**Locating the biaxial strain in the (0001) plane that gives AlInAs2 (R3m) a chosen density**

The aim is to find the biaxial strain in the (0001) plane at which the density of AlInAs2 (R3m) reaches 4.690 g/cm³, to within 0.010 g/cm³. Calculations with PBEsol in VASP are used for this. The choice of setting is confined to -1.6, -0.8, 0, +0.8 and +1.6 %.

At -1.6 %, the first result is 4.860 g/cm³. The value so far is too high. Since stretching a crystal usually lowers its density, the next setting is -0.8 %, which gives 4.804 g/cm³. By a linear estimate the target lies at about +0.83 %. The nearest setting is +0.8 %, and it returns 4.696 g/cm³. That meets the target of 4.690 g/cm³ within the tolerance, and the search stops after three runs.